# Finding the pressure at which Co2RuSi6 (P-3m1) reaches a chosen volume per atom

Calculations with PBE in Quantum ESPRESSO 7.5 are used to find out which pressure brings the volume per atom of Co2RuSi6 (P-3m1) to 13.24 Å³, to within 0.06 Å³. Calculations can only be carried out at the following settings: 0, 5, 10 and 20 GPa.

The first run, at 10 GPa, gives 12.89 Å³. At this stage the value is too low. Since pressure lowers the volume per atom, the search moved to 5 GPa, and the calculation there gave 13.21 Å³. This is within the tolerance of the target, so the search ends here.